For MnS (I-4m2), the biaxial strain in the (001) plane is sought that gives a band gap of 1.18 eV to within 0.01 eV. Each setting is evaluated with PBE in VASP. Because the runs were restricted to -2, -1, 0, +1 and +2 %, intermediate settings are not considered here.

The first run, at 0 %, gives 1.11 eV.
This is below the target, and a single run does not show in which direction to move, so a second run is made at -2 %. It gives 1.03 eV.
The last two runs, joined by a straight line, point to roughly +1.7 %. Since +2 % is the nearest setting available, it is calculated next and gives 1.19 eV.
This lies within the tolerance, and the search ends.